**Which strain along [11-20] under uniaxial stress gives WMoTe2Se2 (P-6m2) the wanted minimum direct gap**

The minimum direct gap of WMoTe2Se2 (P-6m2) was to be brought to 0.816 eV, within 0.010 eV, by choosing the strain along [11-20] under uniaxial stress. Each run used TASK in GPAW 26.7.0. The geometries came from an earlier relaxation with rev-vdW-DF2. Runs were possible only at -2, -1, 0, +1 and +2 %.

Run 1 was made at +1 % and gave 0.708 eV. Since the result was too low and the direction was not yet known, a run at -1 % was added. It returned 0.814 eV. The tolerance was met at this point, and the search for 0.816 eV was complete.